## Screening crystals of space group R3m by density

Here the question is which of 9 crystals of space group R3m reaches a density of 5.140 g/cm³, within 0.100 g/cm³. We answer it by calculating one candidate after another with PBEsol in VASP.

The known mean atomic mass of the candidates is collected in the following table.

```
candidate  mean atomic mass (u)
Si7Ge2C                      35
ZrAs                         83
AlGa4N5                      38
Si7Pb                        50
Bi3As5                      125
ZnSiP2                       39
SrTiNi2P2                    52
Si7Ge2Sn                     46
Cd5Te2Se3                   105
```

Earlier results indicate that, within crystals of space group R3m, the density is mostly higher where the mean atomic mass is higher. This trend guides the selection. First in line is Bi3As5, with a calculated density of 7.929 g/cm³. To bring the result down, the next candidate is ZrAs, whose mean atomic mass of 83 u is lower. It gives 6.925 g/cm³. The value lies above the target, and Si7Pb, with a lower mean atomic mass of 50 u, comes next. The calculation yields 3.817 g/cm³. Since the value is too low, the search moves to SrTiNi2P2, whose mean atomic mass is higher at 52 u. Its result is 5.202 g/cm³. This crystal fits the target of 5.140 g/cm³, and the search concludes after four runs in total.